The question addressed here is at which biaxial strain in the (0001) plane the band gap of SiC2 (P3m1) comes to 1.42 eV, allowing a deviation of 0.03 eV. Calculations with r2SCAN, run in Quantum ESPRESSO, are used to answer it. The calculations start from crystal structures that had previously been relaxed with PBE. The settings available for runs are -3.6, -2.4, -1.2 and 0 %, and each run uses exactly one of them.

Starting at 0 %, the value obtained is 1.61 eV.
The search began at one end of the settings, where the result turned out too high. Only one direction was left open after that, and the following run, at −2.4 %, gave 1.32 eV.
Drawing a straight line through the two most recent results puts the target at about −1.6 %. The closest setting that can be used is −1.2 %, which gives 1.48 eV.
No setting met the tolerance. −2.4 % and −1.2 % are neighbouring settings whose results lie on either side of the target of 1.42 eV, but neither comes close enough. The closer of the two is −1.2 %, with 1.48 eV, and a straight line between the two results reaches the target at about −1.7 %.